### Looking through crystals of three elements for a set value of volume per atom

Which of these 10 crystals of three elements reaches a volume per atom of 23.789 Å³, within 0.800 Å³? We find out by running PBE in Quantum ESPRESSO 7.5 on one candidate after another. Here are the candidates with their known mean atomic mass:

```
candidate	structure	mean atomic mass (u)
Fe3P2O10	C2/m	25.96
In2CdS4	spinel	67.18
Pb2TeSe	P-4m2	155.24
Cd8Te3Se5	Cm	104.81
MnIrSi	Pnma	91.75
Cr3SnO8	Pmmm	33.56
Si2GeC	P3m1	35.20
Ga5Sb2As3	R3m	81.69
Ca2PbF6	P-3m1	44.59
SiSnC2	P-4m2	42.70
```

The choice is guided by earlier results for crystals of three elements, in which those with a higher mean atomic mass mostly have a larger volume per atom.

Starting with Pb2TeSe, we get 44.781 Å³. Above the target, so we choose Ga5Sb2As3, whose mean atomic mass of 81.69 u is lower, and obtain 26.276 Å³. A straight line through the last two results puts the target at a mean atomic mass of about 71.81 u. Of those left, In2CdS4 comes nearest (67.18 u), and it gives 23.821 Å³. This crystal meets the target, and we stop after three runs.